Which of 11 crystals of the NiAs type has a Fermi velocity of 4.198 ×10⁵ m/s, within 0.200 ×10⁵ m/s? We calculate the Fermi velocity one candidate at a time with MS2 in GPAW 26.7.0. Before these calculations, each structure was relaxed with PBEsol. Each candidate's mean atomic mass is available beforehand:

| candidate | mean atomic mass (u) |
|---|---|
| CrSe | 65.48 |
| GeSn | 95.67 |
| MoS | 64.00 |
| CdTe | 120.00 |
| TiS | 39.96 |
| MnBi | 131.96 |
| CrTe | 89.80 |
| AlAg | 67.43 |
| FeAs | 65.38 |
| TiTe | 87.73 |
| TaGe | 126.79 |

Earlier results for crystals of the NiAs type show that a higher mean atomic mass mostly goes with a higher Fermi velocity, which guides the choice.

1. We start with AlAg, whose Fermi velocity comes out as 8.933 ×10⁵ m/s.
2. Since the value lies above the target, we turn to TiS, whose mean atomic mass is lower at 39.96 u. It gives 2.807 ×10⁵ m/s.
3. To raise the result, the next candidate has a higher mean atomic mass: MoS at 64.00 u, yielding 4.162 ×10⁵ m/s.

This is the crystal sought, found after three runs.